Screening sheets that contain germanium by band gap

This search goes through 11 sheets that contain germanium one at a time, calculating the band gap with rev-vdW-DF2 in CP2K 2026.2, until one reaches 1.151 eV within 0.050 eV. Earlier calculations give the mean nearest-neighbour distance of each candidate:

| candidate | form | mean nearest-neighbour distance (Å) |
|---|---|---|
| ScGeBiTe4 | single layer | 2.991 |
| GeSnS4 | single layer | 2.290 |
| GeSe | single layer | 2.558 |
| GeBi2Te4 | 2 layers | 3.067 |
| InGeSbSe4 | single layer | 2.743 |
| GeSn2Se6 | single layer | 2.656 |
| Sc2GeTe3Se | single layer | 2.812 |
| Ge2TeSe | single layer | 2.677 |
| GeSb2Te3Se | 2 layers | 2.966 |
| GeBiSbSe4 | single layer | 2.785 |
| GeS | 2 layers | 2.460 |

Among earlier results for sheets that contain germanium, those with a larger mean nearest-neighbour distance mostly have a smaller band gap, which guides the choice here. The search starts with InGeSbSe4, giving 0.571 eV. That is too low, so next is a crystal with a smaller mean nearest-neighbour distance: GeS, at 2.460 Å. It gives 1.532 eV. A straight line through the last two results puts the target at a mean nearest-neighbour distance of about 2.572 Å. Of those left, GeSe comes nearest (2.558 Å), and it gives 1.173 eV. That identifies the crystal sought, and no further candidates are needed.